## Screening crystals of space group C2 for a target extinction coefficient at 589 nm

This search covers 11 crystals of space group C2. The aim is an extinction coefficient at 589 nm of 1.341, within 0.070, calculated with PBEsol in VASP 6.6.1, one crystal after another. Below, the table gives each candidate with its band gap from earlier calculations.

\begin{tabular}{lr}
\hline
candidate & band gap (eV) \\
\hline
Sc2In2As3F3 & 0.2 \\
Na3Al2AgB2S8 & 2.5 \\
CuAsN2 & 0.0 \\
NaAl2Ag3B2S8 & 2.1 \\
W2Mo4Si3 & 0.0 \\
Sc2In2N3F3 & 1.7 \\
Ag2HgSnSe2S2 & 0.0 \\
Mg2Ag4GeSnSe8 & 0.3 \\
Lu2NbVO8 & 2.6 \\
Zr2Zn2CuAg3Se8 & 0.8 \\
Mg3BeGe4P8 & 1.0 \\
\hline
\end{tabular}

Among crystals of space group C2, a larger band gap mostly goes with a lower extinction coefficient at 589 nm, according to earlier results. The search uses this to pick candidates.

We begin the search at Na3Al2AgB2S8, which yields 0.000. We need a higher value and turn to Mg3BeGe4P8, with a smaller band gap of 1.0 eV. It returns 0.542. That is too low, so we move to a crystal with a smaller band gap: Sc2In2As3F3, at 0.2 eV. It gives 1.798. A straight line through the last two results puts the target at a band gap of about 0.5 eV. Of the candidates left, Mg2Ag4GeSnSe8 comes nearest (0.3 eV) and gives 0.913. The search stops here after four runs. The results so far and the search rule put the wanted band gap between 0.2 eV and 0.3 eV, but none of the untried candidates falls in that range. The closest result is 0.913 for Mg2Ag4GeSnSe8.